The workflow calculates the band gap of 12 crystals that contain caesium, one at a time. It stops when a result lies within 0.200 eV of 1.361 eV. The calculations use PBE in FLEUR. The structures used here come from a prior relaxation with PBEsol. The following table lists the mean atomic mass of the candidates, which is already known.

```
candidate,mean atomic mass (u)
Cs2TaNbO6 (Fm-3m),64
CsRbH2 (P4/mmm),55
CsGeI3 (R3m),117
CsInO2 (P6_3/mmc),70
Cs3RbCl4 (Im-3m),78
Cs5NaSe3 (P-62m),103
Cs2PdI6 (Fm-3m),126
CsPbBrCl2 (P4/mmm),98
Cs2PdI6 (I4/mmm),126
CsRbPtCl6 (F-43m),70
Cs2LiGaF6 (P-3m1),46
CsYO2 (P6_3/mmc),63
```

The choice of candidates is guided by earlier results for crystals that contain caesium. In these, the band gap is mostly smaller when the mean atomic mass is higher.

The first calculation is for Cs3RbCl4. The band gap is 5.153 eV.

The result lies above the target. The search moves to a higher mean atomic mass. The next candidate is Cs2PdI6 (Fm-3m), with 126 u. It yields 0.000 eV.

The last two results define a straight line in mean atomic mass. This line meets the target near 113 u. CsGeI3 is nearest to that, at 117 u, and gives 0.424 eV.

The linear estimate through the last two points is a mean atomic mass of about 97 u. No remaining candidate matches it exactly. CsPbBrCl2 is nearest, at 98 u, and gives 1.629 eV.

From the two latest results, a linear estimate puts the target at a mean atomic mass of 102 u. The next candidate is Cs5NaSe3, whose mean atomic mass is 103 u. The calculation gives 1.264 eV.

The target of 1.361 eV is met by this crystal. The search stops after five runs.